### Identification of a crystal with a given minimum direct gap among crystals that contain lithium

The aim was to identify, among 13 crystals that contain lithium, a crystal whose minimum direct gap equals 3.8 eV to within 0.2 eV. Calculations at the PBE level were run with VASP for one candidate at a time. Values of mean nearest-neighbour distance from earlier calculations are collected below for all candidates.

| candidate | structure | mean nearest-neighbour distance (Å) |
|---|---|---|
| LiMgP | P4/nmm | 2.515 |
| Li4TaSbO6 | C2 | 2.071 |
| Li2H2SO | Pm | 1.421 |
| Li6HgCl8 | Fm-3m | 2.627 |
| LiZrCuS3 | Cmcm | 2.411 |
| Li2Se3C | C2/m | 2.137 |
| BaLiScTeO6 | F-43m | 2.114 |
| Li3TaTe4O12 | P1 | 1.913 |
| Li2AgSb | Cmcm | 2.786 |
| Li2TaNbO6 | C2/c | 1.983 |
| LiMgH3 | R3c | 1.923 |
| NaLiNb2S6 | R3 | 2.379 |
| Li3PO4 | Pmn2_1 | 1.704 |

In earlier results for crystals that contain lithium, candidates with a larger mean nearest-neighbour distance mostly showed a smaller minimum direct gap. The search is directed accordingly.

The calculations began with Li2AgSb, whose minimum direct gap came out as 0.2 eV.

The value falls short of the target. Accordingly, Li2TaNbO6, whose mean nearest-neighbour distance is smaller at 1.983 Å, was calculated next and yielded 3.9 eV.

The target of 3.8 eV is thus met within the tolerance, and the search is concluded after two runs.